Screening crystals of space group C2/m by density

From 12 crystals of space group C2/m, find one with a density of 6.957 g/cm³, to within 0.200 g/cm³. Candidates are calculated singly with PET-MAD-S 1.6 in UPET.

For all candidates, the mean atomic mass is given below:

| candidate | mean atomic mass (u) |
|---|---|
| Ti6Al5Ga | 41 |
| Y5InN6 | 54 |
| Al5InN6 | 28 |
| AgSbS3 | 65 |
| IrTe2 | 149 |
| Na6LiAuS4 | 39 |
| TiWSi4 | 57 |
| Zr2HfTiN4 | 58 |
| TiVSi4 | 35 |
| Cd5HgO6 | 72 |
| Ti3CN2 | 31 |
| Sn5PbTe6 | 131 |

Guide for the choice: in earlier results for crystals of space group C2/m, the density is mostly higher where the mean atomic mass is higher.

Candidate one, Al5InN6, has a density of 5.126 g/cm³. Since the value is too low, the search moves to a higher mean atomic mass. The choice is Zr2HfTiN4 (58 u), which gives 8.450 g/cm³. The straight line through the last two points meets the target at a mean atomic mass near 45 u. The candidate closest to this is Ti6Al5Ga (41 u): 4.257 g/cm³. From the last two results, a linear estimate points to a mean atomic mass of about 52 u. Of the remaining crystals, Y5InN6, at 54 u, is nearest. It gives 6.170 g/cm³. A straight line through the last two results puts the target at a mean atomic mass of about 59 u. Of the crystals left, TiWSi4 comes nearest (57 u) and gives 7.013 g/cm³. Match found. The search is complete after five runs.